Among 11 films that contain nitrogen, we calculate the electron affinity of one candidate at a time with PBE0@PBE in GPAW, looking for one within 0.100 eV of 2.426 eV. The crystal structures were relaxed beforehand with PBEsol, a different method from the one used for these values. We can start from earlier results, which give the following values of band gap for the candidates.

| candidate | crystal structure | film | band gap (eV) |
|---|---|---|---|
| GaAlN2(11-20) | P3m1 | 4.7 Å | 3.57 |
| GaN(110) | zinc blende | 7.9 Å | 3.47 |
| Si2N2O(110) | Cmc2_1 | 9.4 Å | 5.92 |
| Al2B3SbN6(11-20) | – | 9 Å, Sb at the surface | 4.97 |
| AlN(10-10) | wurtzite | 5.4 Å | 4.53 |
| AlGa2N3(11-20) | P3m1 | 6.3 Å | 3.88 |
| RbC2N3(100) | – | 9 Å, N at the surface | 6.40 |
| Ga5In2N7(110) | – | 11 Å, In at the surface | 1.92 |
| GaIn3N4(10-10) | – | 12 Å, Ga at the surface | 1.47 |
| NbNO(001) | P2_1/c | 5.1 Å | 3.76 |
| Al4N3F3(100) | C2 | 16.2 Å | 3.72 |

The choice is guided by a pattern seen earlier in films that contain nitrogen. Those whose band gap is larger mostly have a smaller electron affinity.

The search begins with NbNO(001), giving 4.145 eV. The value lies above the target. A crystal with a larger band gap should help, so RbC2N3(100) (6.40 eV) is next, giving 0.999 eV. A linear estimate from the last two results points to a band gap near 5.20 eV. Of those still untested, Al2B3SbN6(11-20) is closest at 4.97 eV, and it comes out at 1.127 eV. That is too low, so the next pick has a smaller band gap: AlGa2N3(11-20), at 3.88 eV. It gives 3.211 eV. The linear estimate from the last two results is a band gap of about 4.29 eV. That makes AlN(10-10), with 4.53 eV, the nearest remaining match, and it gives 2.469 eV. That settles it: this crystal is the one we were after.